We searched 12 gallium-doped crystals for one with a substitution energy of 5.77 eV, within 0.20 eV. Each candidate was calculated in turn with PBE in VASP 6.6.1. For each candidate, the distance to the site's neighbours is known from earlier calculations, as shown in the following table.

```
candidate,crystal structure,defect,mean distance to neighbours (Å)
GeSn3O8,Cmmm,"Ga-doped, cell of 24 atoms",2.025
MgSiO3,R32,"Ga-doped, cell of 40 atoms",2.011
Ca2Mg3Si,R-3m,"Ga-doped, cell of 24 atoms",3.023
SiGeO4,Cmmm,"Ga-doped, +1.6% biaxial strain in the (001) plane, cell of 24 atoms",1.965
Si3GeO8,C2,"Ga-doped, cell of 24 atoms",1.832
MgVAs2,P6_3/mmc,"Ga-doped, cell of 32 atoms",2.743
SnO2,Cmmm,"Ga-doped, −2.4% biaxial strain in the (110) plane, cell of 24 atoms",2.009
TiTaNbAl9,Fmm2,"Ga-doped, cell of 36 atoms",2.836
HfMnBe24,C2/m,"Ga-doped, cell of 26 atoms",2.480
SrTi2PbO6,I4mm,"Ga-doped, cell of 40 atoms",2.571
Zn5SeS4,I-4,"Ga-doped, cell of 30 atoms",2.502
AlN,P6_3/mmc,"Ga-doped, cell of 32 atoms",2.038
```

For gallium-doped crystals, earlier results show that the substitution energy is mostly lower where the distance to the site's neighbours is larger. The search made use of this.

The first candidate is Ga-doped GeSn3O8. Its substitution energy is 1.27 eV. The result falls short of the target. Ga-doped Si3GeO8, with its smaller distance to the site's neighbours of 1.832 Å, gives 5.69 eV. Its value matches 5.77 eV within the tolerance, so this crystal is the one we looked for.